Tuning the uniaxial stress of Ti3MoN2 (Imm2) by strain along [010] under uniaxial stress

Find the strain along [010] under uniaxial stress at which Ti3MoN2 (Imm2) has a uniaxial stress of 4.61 GPa, within 0.50 GPa. The runs use LDA in CP2K. The available settings are limited to -1.5, -0.75, +0.75 and +1.5 %.

At -1.5 %, the first run gives -5.26 GPa.

So far the result is too low, and more stretching needs more tensile stress. This points to -0.75 %, which gives -2.55 GPa.

A linear estimate gives about +1.23 %. The nearest setting that can be run is +1.5 %. It gives 4.49 GPa.

This lies within the tolerance, so the search ends after three runs.

The table below collects each run in turn, from first to last.

```
strain (%)  uniaxial stress (GPa)
-1.5                        -5.26
-0.75                       -2.55
1.5                          4.49
```